## Search over strain along [0001] under uniaxial stress for a target volume per atom in HfMoN2 (P-6)

This section determines the strain along [0001] under uniaxial stress that gives HfMoN2 (P-6) a volume per atom of 11.72 Å³, within 0.01 Å³, from WC calculations in SIESTA. The available settings are limited to 0, +1, +2 and +3 %.

The search begins at 0 %, which gives 11.52 Å³. The current value is too low. Since stretching a crystal usually gives it more volume, the next run uses +1 % and gives 11.59 Å³.

A straight line through the last two runs reaches the target at about +2.9 %. The nearest available setting is +3 %, which gives 11.72 Å³. This satisfies the tolerance, and the search concludes.